Biaxial strain in the (0001) plane required for a given mean nearest-neighbour distance of Si7Sn3 (R3m)

This section determines the biaxial strain in the (0001) plane for which the mean nearest-neighbour distance of Si7Sn3 (R3m) is 2.3965 Å within 0.0010 Å. All runs use PBEsol in the unnamed code. Runs are available at -3, -2, -1 and 0 % and at no intermediate or further settings.

The first calculation is done at -2 % and gives 2.4001 Å. It is known that stretching a crystal usually moves its atoms apart. With the current value too high, this points to -3 % as the next setting. The run gave 2.3936 Å. The target of 2.3965 Å lies between the results for -3 % and -2 %, which are neighbouring settings, but neither result is within the tolerance. The closest is -3 %, with 2.3936 Å. A straight line between the two results reaches the target at about -2.6 %.